# Search for a given formation energy in crystals of space group R3m that contain sulfur

Question: which of 10 crystals of space group R3m that contain sulfur has a formation energy of -0.6750 eV/atom, within 0.0200 eV/atom? The formation energy is calculated with PW91 in SIESTA, one candidate at a time. Below, the mean atomic mass of each candidate, known in advance.

\begin{tabular}{lr}
\hline
candidate & mean atomic mass (u) \\
\hline
MgZn4S5 & 44.6 \\
Cd7SeS6 & 75.6 \\
Zn4HgS5 & 62.2 \\
CdHgSeS & 106.0 \\
MgHg4SeS4 & 103.4 \\
Mg4CdS5 & 37.0 \\
Be4CdS5 & 30.9 \\
MgCd4SeS4 & 68.1 \\
MgZn4SeS4 & 49.3 \\
CdZnS2 & 60.5 \\
\hline
\end{tabular}

Earlier results for crystals of space group R3m that contain sulfur show that a higher mean atomic mass mostly goes with a higher formation energy, which guides the choice.

The search starts with MgHg4SeS4, which gives -0.5563 eV/atom. To come down, the next choice is Cd7SeS6, whose mean atomic mass of 75.6 u is lower. It gives -0.6723 eV/atom. This crystal is the one the search was looking for.